## Tuning the minimum direct gap of TiBr2 (single layer) by strain along a shortest lattice vector under uniaxial stress

At which strain along a shortest lattice vector under uniaxial stress the minimum direct gap of TiBr2 (single layer) reaches 0.270 eV, within 0.008 eV, is determined below by a series of PBEsol calculations in GPAW. The crystal structures had been relaxed beforehand with r2SCAN. The available runs are restricted to the settings -1.2, 0, +1.2 and +2.4 %.

Starting at −1.2 %, the calculation returns 0.438 eV.

Because the initial run was made at the extreme setting and its value was too high, the search could continue in one direction only. At 0 % the value is 0.386 eV.

The last two results, joined by a straight line, reach the target at roughly +2.7 %. At +2.4 %, the nearest available setting, the result is 0.275 eV.

This meets the target within the tolerance, and the search is concluded.